Goal: among 12 crystals that contain gallium, find one with a mean nearest-neighbour distance of 2.364 Å, within 0.030 Å. Mean nearest-neighbour distance is calculated one candidate at a time with PBE in Quantum ESPRESSO 7.5.

Mean atomic mass is already known for all candidates:

| candidate | structure | mean atomic mass (u) |
|---|---|---|
| Ga3InSb3N | R3m | 87.9 |
| Ga3PO7 | R3m | 32.0 |
| ScGa2InO6 | Cm | 39.5 |
| Ga2SbP | R3m | 73.0 |
| MnGa | CsCl type | 62.3 |
| Al2Ga4Sb3P3 | P-4m2 | 65.9 |
| LaGa3B4O12 | R32 | 29.2 |
| AlGa5Sb3As3 | P3m1 | 80.5 |
| YAlGaN3 | Cc | 37.9 |
| LuAlGa2O6 | R3 | 43.7 |
| Ga4Sb2AsP | P-42m | 78.5 |
| Zr4AlGaC2 | P-6m2 | 60.7 |

Among crystals that contain gallium, earlier results link a higher mean atomic mass to a larger mean nearest-neighbour distance in most cases. The search uses this to pick the next candidate.

1. First candidate: Al2Ga4Sb3P3. Mean nearest-neighbour distance: 2.492 Å.
2. The result is above target, so Zr4AlGaC2, with a lower mean atomic mass of 60.7 u, is next. It gives 2.480 Å.
3. Result too high. Next candidate LuAlGa2O6, mean atomic mass 43.7 u, lower than before. Result 1.949 Å.

After three runs, the search stops here. The trend in the results and the search rule place the wanted mean atomic mass between 43.7 u and 60.7 u, and no untried crystal has a value there. The nearest was Zr4AlGaC2's, at 2.480 Å.